Search over share of Ru replaced by Mo for a wanted mean nearest-neighbour distance of RuGe (P2_13)

For RuGe (P2_13), the share of Ru replaced by Mo was sought at which the mean nearest-neighbour distance equalled 2.4888 Å to within 0.0020 Å. The runs used r2SCAN in VASP 6.6.1. The set of settings at which runs could be made was restricted to 0, 25, 50, 75 and 100 %.

The search began at 0 %, which gave 2.4503 Å. The first run sat at one end of the range of settings and fell short of the target. With settings left on one side only, 25 % was chosen next. It gave 2.4517 Å. The change was in the right direction but too small. A run further on, at 50 %, gave 2.4700 Å.

Following a straight line through the last two points, the target was expected at about 76 %. The next run, at 75 %, gave 2.4777 Å. The previous step moved in the right direction without reaching the target, so the search continued at 100 %, which gave 2.4892 Å. This met the tolerance, and no further runs were needed. In total, five runs were made.